The target is a volume per atom of 10.52 Å³ for SiGeSn2O8 (Pmmm), within 0.03 Å³, and the setting to find is the biaxial strain in the (001) plane. The runs used PBEsol in VASP. Settings other than -1, 0, +1 and +2 % cannot be run.

I started at -1 %, which gives 10.34 Å³. The value so far is too low. Since stretching a crystal usually gives it more volume, the next run was 0 %, which gave 10.51 Å³. This meets the target of 10.52 Å³ within the tolerance, and the search stops after two runs.